## Finding the biaxial strain in the (0001) plane at which GeC (P6_3mc) reaches a given strain normal to the plane

The target is a strain normal to the plane of 0.382 % for GeC (P6_3mc), within 0.050 %, and the setting to find is the biaxial strain in the (0001) plane. The runs used PBEsol in Quantum ESPRESSO 7.5. Settings other than -2, -1, +1 and +2 % cannot be run.

I started at −2 %, which gives 0.486 %.

The value so far is too high. Since a crystal that is stretched in a plane usually gets thinner across it, the next run was −1 %, which gave 0.236 %. The search ends without a setting inside the tolerance. −2 % and −1 % are neighbours, and 0.382 % falls between their results, yet both miss it. −2 % comes closest with 0.486 %. Interpolating linearly between the two gives about −1.6 % for 0.382 %.